The task is to find, among 8 crystals of space group Pmmm that contain platinum, one with a density of states near the Fermi level of 0.58 states/eV per atom ± 0.02 states/eV per atom. Candidates are calculated one by one with MS2 in VASP 6.6.1. The crystal structures used here were relaxed beforehand with PBEsol. The mean atomic mass of each candidate is already known:

| candidate | mean atomic mass (u) |
|---|---|
| Ni3Pt | 92.79 |
| MnCoNiPt | 91.91 |
| FeNiPdPt | 104.01 |
| FeCoNiPt | 92.14 |
| CoNiCuPt | 94.06 |
| PtGe3S4 | 67.65 |
| AlCoNiPt | 84.92 |
| CoNiPtRu | 103.44 |

In crystals of space group Pmmm that contain platinum, mean atomic mass and density of states near the Fermi level mostly rise together, according to earlier results. So a higher mean atomic mass points to a higher density of states near the Fermi level. This guides the choice.

The first calculation, for MnCoNiPt, gives 0.80 states/eV per atom. Since this exceeds the target, the search moves to a lower mean atomic mass. AlCoNiPt has 84.92 u and gives 0.57 states/eV per atom. This is the crystal that was sought. The search ends.